# Tuning the density of states near the Fermi level of Ti (fcc) by thickness of a film with (111) faces

The question is which thickness of a film with (111) faces brings the density of states near the Fermi level of Ti (fcc) to 2.108 states/eV per atom, within 0.010 states/eV per atom. It is answered with vdW-DF-cx in VASP 6.6.1. The structures used here come from an earlier relaxation with PBE. Values are available at 4.7, 9.5, 14.2 and 19 Å. Other settings have no entries.

The search begins at 14.2 Å, with a result of 1.891 states/eV per atom. This is below the target, and the direction is not yet known. The next run is at 19 Å and gives 1.828 states/eV per atom. This moved away from the target. So we go the other way, to 9.5 Å. The result is 2.009 states/eV per atom. The last step helped, but not enough. Next is 4.7 Å. It gives 2.104 states/eV per atom. This meets the target of 2.108 states/eV per atom. The setting is 4.7 Å, with 2.104 states/eV per atom. The search took four runs.